The question was which of 11 crystals that contain tantalum would reach a bulk modulus of 279 GPa, to within 6 GPa. To answer it, the bulk modulus was calculated for one candidate after another with PET-MAD-S 1.6, using UPET 0.3.1. From earlier calculations, the volume per atom of every candidate was already known. These values are listed below.

| candidate | volume per atom (Å³) |
|---|---|
| Ta2AsP (Imm2) | 16.5 |
| Ta5NbN6 (P-62m) | 11.4 |
| Hf3TaC4 (P-43m) | 15.4 |
| HfTaV4 (R-3m) | 15.6 |
| TaNbBi2 (Imm2) | 22.9 |
| Ti2TaSiC2 (P6_3mc) | 12.3 |
| TaAgO3 (R-3c) | 12.0 |
| Ti2Ta2Si3Ge (Pm) | 15.7 |
| TaNb3Ru4 (Cmmm) | 15.8 |
| Ta2Nb3N5 (P-6m2) | 10.9 |
| Ti2Ta2Si3Ge (Pmmm) | 15.4 |

Since earlier results for crystals that contain tantalum mostly paired a larger volume per atom with a lower bulk modulus, this was used to decide which candidate to try. First, Ti2Ta2Si3Ge (Pmmm) was calculated, giving a bulk modulus of 144 GPa. Because the result was too low, the search turned to a smaller volume per atom. Ta2Nb3N5, with a volume per atom of 10.9 Å³, gave 280 GPa. This crystal was therefore the one sought, found after two runs.